Out of 17 crystals that contain sulfur, the search looks for one with a maximum zone-centre phonon frequency without LO shift of 515 cm⁻¹ ± 30 cm⁻¹. Each candidate is calculated in turn with MACE-MPA-0 in MACE.

The mean atomic mass of each candidate is already known and is listed below.

| candidate | structure | mean atomic mass (u) |
|---|---|---|
| CaRhSO2 | P4/mmm | 41.41 |
| MnCoSeS | P-6m2 | 56.23 |
| Be2HgS3 | P6_3mc | 52.47 |
| Li4CS6O | P31m | 20.68 |
| Ba2TiMoS6 | P-3m1 | 61.08 |
| NaSbS2 | R-3m | 52.22 |
| Eu2TeS | P4/mmm | 115.90 |
| Zn2SeS | P3m1 | 60.45 |
| Na2LaLuS4 | C2/m | 61.01 |
| Ga2TeS | R-3m | 74.78 |
| Zn4HgS5 | I-4m2 | 62.24 |
| BeSO4 | F-43m | 17.51 |
| GeSnBi2Sb2S8 | P2 | 79.24 |
| KBiS2 | R-3m | 78.05 |
| Zr3HfS8 | P4/mmm | 59.05 |
| GeSb2S4 | I-4m2 | 63.48 |
| Cu3SeS2 | P-6m2 | 55.62 |

The choice of candidate is guided by earlier results for crystals that contain sulfur: where the mean atomic mass is higher, the maximum zone-centre phonon frequency without LO shift is mostly lower.

Calculated first, Zn4HgS5 has a maximum zone-centre phonon frequency without LO shift of 300 cm⁻¹. Too low, so the search moves to a lower mean atomic mass. CaRhSO2, with 41.41 u, gives 518 cm⁻¹. This crystal is the one that was sought, and the search ends here.